**The mean nearest-neighbour distance of crystals of space group P3m1 and the search for a target value**

This section describes a search among 11 crystals of space group P3m1 for a mean nearest-neighbour distance of 2.34 Å, allowing 0.01 Å. Candidates are calculated one at a time with PBE in the unnamed plane-wave code. Before the search begins, the mean atomic mass is known for all candidates. The values are listed below.

```json
[
  {"candidate": "TiSnPb3C3", "mean atomic mass (u)": 103.0},
  {"candidate": "ZnS", "mean atomic mass (u)": 48.7},
  {"candidate": "AlBP2", "mean atomic mass (u)": 24.9},
  {"candidate": "ZnCd3Sn2Se5S", "mean atomic mass (u)": 88.9},
  {"candidate": "LaY2ScO6", "mean atomic mass (u)": 45.8},
  {"candidate": "NbCr2CN2", "mean atomic mass (u)": 39.5},
  {"candidate": "Ga2InAs2N", "mean atomic mass (u)": 69.7},
  {"candidate": "YScAlN3", "mean atomic mass (u)": 33.8},
  {"candidate": "TiSi3SnC3", "mean atomic mass (u)": 35.9},
  {"candidate": "Al2B2AsPN2", "mean atomic mass (u)": 26.2},
  {"candidate": "Ga3As2N", "mean atomic mass (u)": 62.2}
]
```

The search is guided by a trend seen in earlier results for crystals of space group P3m1, namely that those with a higher mean atomic mass mostly also have a larger mean nearest-neighbour distance.

1. We begin with AlBP2, whose mean nearest-neighbour distance comes out at 2.09 Å.
2. Since the value is too low, we choose ZnS, which has a higher mean atomic mass of 48.7 u. The calculation yields 2.36 Å.
3. If the value changed linearly with the mean atomic mass, the target would lie at about 46.9 u. Of the candidates still open, LaY2ScO6 (45.8 u) is the closest, and it gives 2.27 Å.

At this point the search has come up empty. Read through the rule that steered the search, the results so far suggest that the crystal we want should have a mean atomic mass between 45.8 u and 48.7 u. None of the candidates we have not yet tried has a value in that window. Of all the crystals computed, ZnS came closest, at 2.36 Å.